## Finding the biaxial strain in the (0001) plane that gives AlGaIn2N4 (P3m1) a chosen density

To find the biaxial strain in the (0001) plane at which AlGaIn2N4 (P3m1) has a density of 5.73 g/cm³ within 0.01 g/cm³, runs at several settings are calculated with MACE-MPA-0 in MACE. Calculations are available only at -1.6, -0.8, 0, +0.8 and +1.6 %.

The calculation at 0 %, the first in the series, gives 5.87 g/cm³. The value found up to this point is too high. Stretching a crystal usually lowers its density, so the search moves to +1.6 %, where the result is 5.73 g/cm³. This meets the target of 5.73 g/cm³ within the tolerance, which ends the search.